Matching a desired estimated Vickers hardness within crystals that contain aluminium

Which of 9 crystals that contain aluminium has an estimated Vickers hardness of 4.81 GPa, within 0.10 GPa? To answer this, the estimated Vickers hardness is calculated candidate by candidate at the PET-MAD-S 1.6 level using UPET. The formation energy of each candidate, known from earlier calculations, is listed below.

```
candidate            formation energy (eV/atom)
Al2GaAs3 (P3m1)                          -0.558
Al3Ga2AsP4 (R3m)                         -0.628
Al6As5P (Cm)                             -0.632
Al3AsP2 (P3m1)                           -0.690
Al3InSb2P2 (Cm)                          -0.382
AlIn3Sb2P2 (Cm)                          -0.299
Al6Sb5As (Cm)                            -0.305
Al2GaIn2Sb3As2 (Pm)                      -0.311
Al2Ga3InN6 (P31m)                        -0.900
```

For crystals that contain aluminium, earlier data suggest that the estimated Vickers hardness is mostly lower where the formation energy is higher, which is used to direct the search.

1. The initial calculation, for Al2GaIn2Sb3As2, returns an estimated Vickers hardness of 4.11 GPa.
2. The result is below the target, so Al3InSb2P2, with a lower formation energy of -0.382 eV/atom, is calculated next and gives 4.84 GPa.

Agreement with 4.81 GPa is achieved within the tolerance, identifying this crystal as the one sought.